### Finding the pressure that sets the lattice parameter a of FeCoNi6B4 (Amm2)

The aim is to find the pressure at which FeCoNi6B4 (Amm2) has a lattice parameter a of 4.206 Å within 0.005 Å, using PET-OMat-S calculations in UPET. Runs are available only at 0, 4, 8 and 12 GPa.

A first calculation at 8 GPa yields 4.192 Å. The current value is too low, and pressure usually shortens the lattice parameters. This points to 0 GPa as the next setting. It gives 4.243 Å. A straight line through the last two runs reaches the target at about 5.8 GPa. The nearest available setting, 4 GPa, gives 4.215 Å. No setting meets the target. The neighbours 4 GPa and 8 GPa bracket 4.206 Å without either falling within the tolerance. 4 GPa comes closest, at 4.215 Å, and linear interpolation places the target near 5.6 GPa.